At which strain along [001] under uniaxial stress does the volume per atom of MnCoNi2 (Pmmm) come to 10.679 Å³, within 0.006 Å³? This is answered by PBEsol calculations carried out in the unnamed code. Only -1, -0.5, 0, +0.5 and +1 % are supported as settings for new runs.

The calculation at 0 % yields 10.653 Å³.

It is known that stretching a crystal usually gives it more volume. With the current value too low, +0.5 % was therefore chosen next, and 10.683 Å³ was obtained. With this, 10.679 Å³ is matched within the tolerance after two runs, and the search is closed.